**Screening crystals that contain tin by mean nearest-neighbour distance**

Which of these 10 crystals that contain tin has a mean nearest-neighbour distance of 2.70 Å, to within 0.03 Å? We find out by calculating candidates one after another with PBE in VASP.

The table gives the mean atomic mass of each candidate, which is known in advance.

| candidate | mean atomic mass (u) |
|---|---|
| ZnSn2SeS2 (P3m1) | 74.3 |
| SiGeSn2O8 (Cmmm) | 38.8 |
| Ca2Sn (Pnma) | 66.3 |
| SiSn (P3m1) | 73.4 |
| BaSrTiSnO6 (Pmmm) | 48.8 |
| Zn5SnSe3S3 (P3m1) | 64.9 |
| Cr2FeSnC (P4/mmm) | 58.1 |
| ScCoSn (Fmmm) | 74.2 |
| ZrSnO4 (Pnc2) | 45.7 |
| SiSn2 (Imm2) | 88.5 |

The choice is guided by earlier results for crystals that contain tin, where a higher mean atomic mass usually came with a larger mean nearest-neighbour distance.

For the first candidate, Cr2FeSnC, the mean nearest-neighbour distance is 2.12 Å.

We fell short, so the next pick has a higher mean atomic mass. That is ScCoSn, with 74.2 u, giving 2.69 Å.

So this is the one, and the search ends here.